Out of 10 crystals that contain cadmium, we want the one with an effective hole mass of 0.25 mₑ, within 0.02 mₑ. Calculations use GLLB-SC in GPAW and treat one candidate at a time. The structures used here were not relaxed with the same method: they had been relaxed with r2SCAN beforehand.

From earlier calculations we have the following values of band gap for the candidates.

| candidate | band gap (eV) |
|---|---|
| Cd4TeSe2S (P3m1) | 0.590 |
| ZnCd3S4 (Pm) | 2.512 |
| Mg2ZnCdSe2S2 (Cm) | 1.557 |
| Mg3Zn3Cd2S8 (Cmm2) | 3.929 |
| ZnCdSeS (P3m1) | 1.793 |
| MgCd5S6 (Cm) | 2.818 |
| ZnCd3TeSe3 (Amm2) | 1.306 |
| MgCdHgTe3 (P3m1) | 0.840 |
| MgZn3Cd4Te5Se3 (Pm) | 1.384 |
| Cd2TeSe (P-4m2) | 1.141 |

For crystals that contain cadmium, earlier results suggest a simple rule: a larger band gap usually means a larger effective hole mass. We let this rule steer the search.

1. The first calculation, for ZnCd3S4, gives 0.48 mₑ.
2. That is too high, so the next candidate has a smaller band gap: Cd2TeSe, with 1.141 eV. It gives 0.21 mₑ.
3. From the last two results, a linear estimate gives a band gap of about 1.344 eV. Among the crystals not yet calculated, ZnCd3TeSe3 is closest with 1.306 eV. Its result is 0.24 mₑ.

We have found the crystal we were looking for, after three runs.